Matching a target maximum zone-centre phonon frequency without LO shift within a set of crystals of space group P3m1

Search among 14 crystals of space group P3m1 for a maximum zone-centre phonon frequency without LO shift of 217.7 cm⁻¹, within 40.0 cm⁻¹. Method: r2SCAN in GPAW 26.7.0, one candidate per run. The volume per atom of each candidate is known from earlier calculations:

| candidate | volume per atom (Å³) |
|---|---|
| Zn3BeTe4 | 26.858 |
| CaGaGeH | 17.586 |
| Al2InBP4 | 19.605 |
| Si3Ge2Sn | 23.279 |
| ZnCdHgS3 | 23.585 |
| CdHgTeSe | 32.168 |
| GaBP2 | 15.996 |
| AlGaInSb3 | 30.933 |
| CdHg3TeS3 | 28.242 |
| Ga2InSb3 | 30.831 |
| BaGaGeH | 21.464 |
| SrGaGeH | 19.296 |
| GaSnPbH | 21.267 |
| ZnCdSe2 | 25.625 |

Among crystals of space group P3m1, a larger volume per atom mostly goes with a lower maximum zone-centre phonon frequency without LO shift, according to earlier results. The search uses this.

Starting with Zn3BeTe4, the calculation gives 461.2 cm⁻¹.

A candidate with a larger volume per atom should bring the value down. The next one is Ga2InSb3, whose volume per atom is 30.831 Å³, and it gives 216.5 cm⁻¹.

With a target of 217.7 cm⁻¹, this crystal meets the criterion, and no further crystals are needed.